Target: an effective hole mass of 0.745 mₑ ± 0.050 mₑ, sought among 14 crystals of space group Amm2 that contain oxygen. Each candidate is a separate r2SCAN calculation in VASP 6.6.1. The candidates and their minimum direct gaps, as obtained in earlier calculations, are as follows:

| candidate | minimum direct gap (eV) |
|---|---|
| Y3BiSe2O4 | 2.56 |
| Li8GeSnO8 | 3.94 |
| TaPb2BiO6 | 2.24 |
| ZrSiPb2O6 | 2.79 |
| Hf2SnPb3O9 | 3.38 |
| ZrSnPb2O6 | 2.96 |
| CsLuTi2O6 | 3.39 |
| Ca8Bi3AsO2 | 1.60 |
| NaScHf2O6 | 4.12 |
| CsNbO3 | 4.74 |
| RbScHf2O6 | 4.15 |
| KScHf2O6 | 4.13 |
| CsScHf2O6 | 4.19 |
| CrMoO6 | 2.15 |

The choice was guided by earlier results for crystals of space group Amm2 that contain oxygen: where the minimum direct gap is larger, the effective hole mass is mostly larger as well.

The search begins with ZrSnPb2O6, whose effective hole mass comes out at 0.676 mₑ.

With the result too low, the next choice is Hf2SnPb3O9, which has a larger minimum direct gap (3.38 eV). The calculation gives 0.770 mₑ.

This crystal is therefore the one sought, and the search ends here.